### Adjusting strain along [0001] under uniaxial stress to reach a chosen density in Y2C (R-3m)

The question is at which strain along [0001] under uniaxial stress the density of Y2C (R-3m) comes to 4.637 g/cm³, within 0.010 g/cm³. The runs use r2SCAN in the unnamed code. The available settings are -3, -1.5, 0, +1.5 and +3 %. No other setting can be run.

The first run, at +3 %, gives 4.428 g/cm³. The value so far is too low. Since stretching a crystal usually lowers its density, the next setting is +1.5 %. It gives 4.482 g/cm³. A linear estimate from the last two runs gives about -2.8 %. The run is made at -3 %, the nearest setting. Result: 4.641 g/cm³. The setting -3 % gives 4.641 g/cm³, which meets the target. The search used three runs.